# The effective electron mass of crystals of four elements: finding a suitable crystal

Our task is to find, among 11 crystals of four elements, a crystal whose effective electron mass equals 0.16 mₑ within 0.03 mₑ. Calculations with r2SCAN in VASP are carried out for one candidate at a time. The table below lists the band gap of the candidates, as obtained in earlier calculations.

```
candidate            band gap (eV)
Cd2Pb3Te3Se2 (Cm)              1.2
LuYCl3F3 (Fmm2)                5.0
Sc2AlInO6 (P-6m2)              3.0
Be2Hg2SeS3 (P3m1)              0.8
Ga2AgAuS4 (I-4)                0.9
Mg4TeSe2S (Cm)                 2.6
Rb2KTaO8 (I-42m)               3.8
Ag2GePbO4 (P-6m2)              0.6
ScAlIn2N4 (R-3m)               2.2
SrSc2B2O7 (R32)                4.9
Mg4AsBr3Cl2 (P-62m)            2.7
```

The choice is guided by a tendency seen in earlier results for crystals of four elements: a larger band gap mostly goes with a larger effective electron mass. The first candidate is Cd2Pb3Te3Se2. Its effective electron mass comes out as 0.66 mₑ. Since the value is too high, the next candidate should have a smaller band gap. We choose Be2Hg2SeS3 (0.8 eV), which gives 0.15 mₑ. The value is within the tolerance of the target, and this crystal is the one sought.